The aim is to find which of 8 crystals that contain arsenic has an effective electron mass of 0.251 mₑ, to within 0.010 mₑ. The effective electron mass is calculated for one candidate at a time with r2SCAN in VASP 6.6.1.

The band gap of each candidate is known from earlier calculations and is listed below.

| candidate | structure | band gap (eV) |
|---|---|---|
| SrCaAsCl | Pmmm | 0.5 |
| Ca8Bi3AsO2 | Amm2 | 1.3 |
| AlGa2In3As2P4 | Cm | 1.1 |
| Mg4As2Se | P-6m2 | 1.1 |
| NaAsBrN | R3m | 1.3 |
| Ca4BiAsO | Cmcm | 1.4 |
| CsCdAs3O6 | R3 | 3.0 |
| Mg4As2S | P-6m2 | 1.1 |

Among crystals that contain arsenic, a larger band gap has mostly gone with a larger effective electron mass in earlier results. This trend is used to choose which candidate to try. First to be calculated is Mg4As2S, with an effective electron mass of 0.188 mₑ. Since the result is below the target, Ca8Bi3AsO2 is chosen next for its larger band gap of 1.3 eV. Its result is 0.257 mₑ. This crystal is therefore the one being looked for.